This search goes through 15 sheets that contain iodine looking for a minimum direct gap of 1.8 eV, within 0.1 eV. We run LDA in CP2K on one candidate at a time.

Earlier calculations already give the mean nearest-neighbour distance of each candidate, listed below.

| candidate | form | mean nearest-neighbour distance (Å) |
|---|---|---|
| BiI3 | single layer | 3.06 |
| ZrI2 | single layer | 2.90 |
| Ag2IBr | turned 180°, I over Br | 2.73 |
| BiSbI6 | single layer | 3.02 |
| Cd2AsI | single layer | 2.65 |
| CdI2 | 2 layers | 2.96 |
| InI3 | single layer | 2.90 |
| Bi2PICl2 | 2 layers | 2.73 |
| CaSnI2F2 | 2 layers | 2.66 |
| YBiI6 | single layer | 2.99 |
| SbI3 | 2 layers | 3.00 |
| TiPbI3Cl3 | single layer | 2.55 |
| ZnHgI4 | single layer | 2.84 |
| LaIO | single layer | 2.72 |
| GeIBr | turned 180°, I over I | 2.85 |

Among sheets that contain iodine, a larger mean nearest-neighbour distance has mostly gone with a larger minimum direct gap in earlier results, so that is our guide here.

We began with LaIO, whose minimum direct gap comes out at 3.8 eV.

To bring the value down to the target, we chose a crystal with a smaller mean nearest-neighbour distance, namely TiPbI3Cl3 at 2.55 Å. The result is 1.2 eV.

The straight line through the last two results reaches the target at a mean nearest-neighbour distance of about 2.59 Å, so Cd2AsI, with 2.65 Å, is next. It comes out at 0.3 eV.

Contrary to the rule of thumb, Cd2AsI took us further from the target. Clearly the mean nearest-neighbour distance doesn't decide everything, and the search goes on. Since we fell short, the next candidate is CaSnI2F2, whose mean nearest-neighbour distance is larger at 2.66 Å. It comes out at 1.8 eV.

That matches the target of 1.8 eV, so this crystal is our answer and the search is done.